The task is to identify, among 9 crystals of space group R-3m, a crystal whose maximum zone-centre phonon frequency without LO shift equals 759.0 cm⁻¹ within 30.0 cm⁻¹. Calculations are performed with PET-OMat-S in UPET for one candidate at a time.

For each candidate, the volume per atom is already known from previous calculations, as the table shows.

| candidate | volume per atom (Å³) |
|---|---|
| Y2Sc5N7 | 12.42 |
| Sn5Te3Se2 | 30.71 |
| Cu2SbBr | 19.87 |
| CdPbTe2 | 32.03 |
| Ni4Pt | 12.04 |
| TaB2 | 9.84 |
| K5AuSb2 | 37.99 |
| Co4NiSi10 | 12.86 |
| Mg3Zn2O5 | 9.87 |

Since earlier results for crystals of space group R-3m show a lower maximum zone-centre phonon frequency without LO shift mostly accompanying a larger volume per atom, this relation serves as a guide in the search.

We begin with Co4NiSi10, and the calculation gives 378.7 cm⁻¹.

This is too low, so the next candidate should have a smaller volume per atom. We choose TaB2, whose volume per atom is 9.84 Å³, and obtain 873.2 cm⁻¹.

By a straight line through the last two results, the target lies near a volume per atom of 10.54 Å³. Mg3Zn2O5 comes closest among the rest (9.87 Å³) and gives 638.5 cm⁻¹.

With the target set at 759.0 cm⁻¹, the computed values and the rule behind the search indicate that the crystal sought should have a volume per atom somewhere between 9.84 Å³ and 9.87 Å³. None of the untried candidates lies in that range, so the search ends after three runs. The result that came nearest was 873.2 cm⁻¹, obtained for TaB2.